### Which of the crystals that contain silicon has the wanted formation energy

The task is to find, among 12 crystals that contain silicon, one with a formation energy of -2.4178 eV/atom ± 0.0700 eV/atom. Candidates are calculated one by one with PBE in SIESTA 5.4.2.

Earlier calculations give the volume per atom for each candidate. They are listed below.

```
candidate              volume per atom (Å³)
SiGeSn2O8 (Pm)                        10.96
Ni4Pt3IrSi8 (Pm)                      13.82
ZrTaSi2 (Pmc2_1)                      16.51
ZrSi2GeO8 (I-4m2)                     10.62
HfNiSi (half-Heusler)                 16.12
Ti4SiC (Imma)                         15.80
TaSi5C6 (P3m1)                        11.28
NiPdSi2 (Pm)                          13.75
Si11Ge2SnC2 (Cm)                      19.00
TaSi (I-4m2)                          16.96
PdIr5SiGe2 (Amm2)                     15.02
Si7Ge5 (Cm)                           22.16
```

Earlier results for crystals that contain silicon show that a larger volume per atom mostly goes with a higher formation energy. This guides the choice among the candidates.

The search starts with Si7Ge5. The result is 0.0235 eV/atom. This is above the target. A candidate with a smaller volume per atom is needed, and TaSi5C6 (11.28 Å³) is chosen. It gives -0.1154 eV/atom. The result lies above the target. Next is ZrSi2GeO8, with a smaller volume per atom of 10.62 Å³. It gives -2.3730 eV/atom. This crystal meets the target of -2.4178 eV/atom. The search stops here.